**Searching crystals with the cubic perovskite structure for a wanted elastic constant C44**

We have 13 crystals with the cubic perovskite structure to choose from. We want one with an elastic constant C44 of 17.41 GPa, give or take 3.00 GPa. Each candidate is calculated in turn with SevenNet-0 in SevenNet 0.13.0. Here is the formation energy of each candidate, as found in earlier calculations.

```
candidate,formation energy (eV/atom)
CsTlF3,-2.19
CsSrH3,-0.42
SrHfO3,-3.40
CsCdI3,-1.09
RbCdF3,-2.44
AlInO3,-1.89
LaCuO3,-2.02
CsCdCl3,-1.56
CsCdF3,-2.44
LaScO3,-3.38
YAlO3,-3.23
KCdF3,-2.42
CaNbO3,-2.68
```

Earlier results for crystals with the cubic perovskite structure show that those with a higher formation energy mostly have a lower elastic constant C44. We use this to guide the choice. First candidate: KCdF3. Its elastic constant C44 is 12.87 GPa. The result is too low. We move to a lower formation energy and take RbCdF3 (−2.44 eV/atom). It gives 16.64 GPa. This is the crystal we were looking for.